The task was to find which of 12 point defects in crystals that contain tellurium had a substitution energy of 1.83 eV, within 0.06 eV. The substitution energy was calculated with PBEsol in GPAW for one candidate at a time.

Earlier calculations had given the distance to the site's neighbours for every candidate. The values were as follows.

| candidate | crystal structure | defect | mean distance to neighbours (Å) |
|---|---|---|---|
| GeBi2Te2S2 | – | P-doped, sheet, cell of 28 atoms | 2.91 |
| Ba2GeTe2Se2 | P2_1/m | I-doped, cell of 28 atoms | 3.05 |
| GeSn2Te2Se | P3m1 | Sb-doped, cell of 24 atoms | 2.98 |
| Ge4TeSe3 | R3m | Bi-doped, cell of 32 atoms | 2.87 |
| CdTe | zinc blende | Fe-doped, cell of 32 atoms | 2.60 |
| Cd4TeSeS2 | P3m1 | Ga-doped, cell of 32 atoms | 2.47 |
| MoTeS | – | Bi-doped, sheet, cell of 36 atoms | 2.86 |
| CdHg2Te2Se | P3m1 | Sb-doped, cell of 24 atoms | 2.73 |
| GeBiSbTe4 | – | Si-doped, sheet, cell of 28 atoms | 2.90 |
| Ga7Te10 | R32 | I-doped, cell of 34 atoms | 2.88 |
| Al6Te2Se3S | – | As-doped, sheet, cell of 36 atoms | 2.43 |
| Sn4Pb2Te3Se3 | P2/m | In-doped, cell of 24 atoms | 3.04 |

Previous results for point defects in crystals that contain tellurium pointed to a lower substitution energy in those with a larger distance to the site's neighbours, and this served as the guide for the search. We started with I-doped Ba2GeTe2Se2, which gave -0.59 eV. Since the value was too low, the next candidate had a smaller distance to the site's neighbours. This was As-doped Al6Te2Se3S, with a distance to the site's neighbours of 2.43 Å, and it gave 1.84 eV. The calculation for As-doped Al6Te2Se3S gave 1.84 eV, which met the target of 1.83 eV. In total, two runs were needed.